Calculations with HSE06 in the unnamed code are used to find the share of Gd replaced by Y at which GdScO3 (Pnma) has a net spin moment per atom of 0.676 μB, within 0.050 μB. No settings other than 0, 25, 50 and 75 % can be used for runs.

At 0 %, a value of 1.400 μB is obtained in the first run. 25 % was chosen next and gave 1.050 μB. It was selected because the first run, made at an extreme setting, gave a value that was too high, which leaves only the settings on one side. From a straight line through the two most recent results, the target is expected near 52 %. At 50 %, the closest available setting, 0.700 μB is obtained. This lies within the tolerance of the target, and the search is stopped here.